The goal is the strain along [001] under uniaxial stress that brings the transverse strain of ZrTi2Pb3O9 (P4mm) to 0.26 %, within 0.03 %. We calculate with LDA in VASP 6.6.1. Runs exist only at the following settings: -1, -0.5, +0.5 and +1 %.

We start at -0.5 % and obtain 0.11 %.
The value so far is too low. Since a crystal that is stretched in one direction usually shrinks across it, the search moves to -1 %, which gives 0.26 %.
This value falls within the tolerance of the target, so the search ends here after two runs.